Calculations with PBE in the unnamed plane-wave code are used to track down the share of Ni replaced by Co at which the lattice parameter c of Ni2O3 (R-3c) comes to 13.093 Å, allowing a margin of 0.010 Å. Runs are available at 0, 25, 50, 75 and 100 % and at no other settings.

A first calculation at 0 % yields 13.279 Å. The search began at the edge of the range, where the result turned out too high. That narrowed the options to settings on one side only, and the following run, with 50 %, gives 13.136 Å. On a linear estimate, the target lies at about 65 %. The nearest setting that can be used is 75 %, and it gives 13.093 Å. That is within the tolerance, so the search ends there, after three runs.